### Which share of I replaced by Br gives GeI2 (single layer) the required electron affinity

PBE calculations in Quantum ESPRESSO locate the share of I replaced by Br that gives GeI2 (single layer) an electron affinity of 3.93 eV, within 0.02 eV. The structures are relaxed with PBEsol first and then used as they are. The available runs cover 0, 50, 75 and 100 % and no settings in between.

At 75 %, the first run yields 3.98 eV.

With the value too high and only one run done, we test 100 % to find the direction. It returns 4.04 eV.

A linear estimate from the last two results points to roughly 54 %, so the next run goes to 50 %, the closest available setting, and returns 3.92 eV.

This is close enough to 3.93 eV to meet the tolerance, so no further runs follow.

For reference, the table lists each run described above in order of execution.

```
share replaced (%)  electron affinity (eV)
75                                    3.98
100                                   4.04
50                                    3.92
```